The question addressed here is at which pressure the volume per atom of WGePbO6 (P2) reaches 19.466 Å³, within 0.200 Å³, and it is answered by PBEsol calculations in VASP 6.6.1. Calculations are available only at 0, 0.5, 1 and 2 GPa, so the answer can be given only in terms of these settings.

The first run, at 2 GPa, gives 17.292 Å³.

The value obtained so far is too low, and since pressure lowers the volume per atom, the next run was placed at 1 GPa, which gave 18.519 Å³.

The last two runs, joined by a straight line, suggest that the target lies at about 0.23 GPa. The next run therefore uses 0 GPa, the nearest setting available, and gives 20.697 Å³.

Drawing a straight line through the two most recent runs places the target at roughly 0.57 GPa, so the next run is made at the nearest available setting, 0.5 GPa, and gives 19.388 Å³.

This falls within the tolerance around the target of 19.466 Å³, so the search closes after four runs.